Among 11 crystals that contain ruthenium, I'm looking for one whose volume per atom comes to 11.979 Å³, within 0.200 Å³. Method: WC in SIESTA 5.4.2, one candidate per run.

The candidates, with their mean atomic mass, which is known already:

<table>
<tr><th>candidate</th><th>structure</th><th>mean atomic mass (u)</th></tr>
<tr><td>AlNiCuRu</td><td>P4mm</td><td>62.57</td></tr>
<tr><td>Al2NiCuRu2</td><td>P4mm</td><td>63.06</td></tr>
<tr><td>RuSe2</td><td>rutile</td><td>86.34</td></tr>
<tr><td>RuB4</td><td>Pnnm</td><td>28.86</td></tr>
<tr><td>RuSi</td><td>CsCl type</td><td>64.58</td></tr>
<tr><td>RbScRu2O6</td><td>I-42m</td><td>42.86</td></tr>
<tr><td>NbRuCN</td><td>P-6m2</td><td>55.00</td></tr>
<tr><td>NiRu3</td><td>P-6m2</td><td>90.48</td></tr>
<tr><td>FeRuS4</td><td>P2/m</td><td>47.53</td></tr>
<tr><td>Ni3Ru</td><td>Cu3Au type</td><td>69.29</td></tr>
<tr><td>VRu2WO8</td><td>Cmmm</td><td>47.08</td></tr>
</table>

The choice leans on earlier results for crystals that contain ruthenium, where a higher mean atomic mass has mostly meant a larger volume per atom.

Starting with RuSi, the calculated volume per atom is 12.477 Å³.

That's too high, so next is a crystal with a lower mean atomic mass: AlNiCuRu, at 62.57 u. It gives 12.178 Å³.

That matches the target of 11.979 Å³, and the search is done after two runs.